For GaP (zinc blende), we look for the share of P replaced by Se that gives a lattice parameter a of 5.60 Å, accepting a deviation of 0.01 Å. The runs are done with VASP 6.6.1 at the PBE level. In this protocol, the allowed settings are fixed to 0, 6.25, 12.5 and 25 %. Intermediate settings cannot be run.

Run 1 is made at 0 %. Result: 5.50 Å. The first run used a setting at one end of the available range, and its result came out too low. Only settings on one side are left to try, so the next run uses 6.25 %. It gives 5.54 Å.

Drawing a straight line through the last two results, we expect the target near 15.6 %. The closest setting we can use is 12.5 %. It gives 5.56 Å. A straight line through the two latest points gives about 25.0 %. We run the nearest available setting, 25 %, and get 5.61 Å. This lies within the tolerance around the target of 5.60 Å, so the search ends after four runs.